### A worked example: biaxial strain in the (001) plane and the minimum direct gap of GeSnO2 (P4/nmm)

The task is to find the biaxial strain in the (001) plane at which GeSnO2 (P4/nmm) has a minimum direct gap of 2.718 eV. A result within 0.008 eV counts. We use HSE06@PBE in GPAW. All structures had already been relaxed with rVV10. The calculations here used those structures. The answer must come from the settings we can actually run. Those are -1.5, -0.75, 0, +0.75 and +1.5 %, and only those.

Run one, at +0.75 %, gives 2.637 eV. Too low. We need a second point to see which way the value moves. At -0.75 % it is 2.721 eV.

The result lies within the tolerance. The search is over after two runs. Between the runs, interpolation places exactly 2.718 eV near -0.696 %.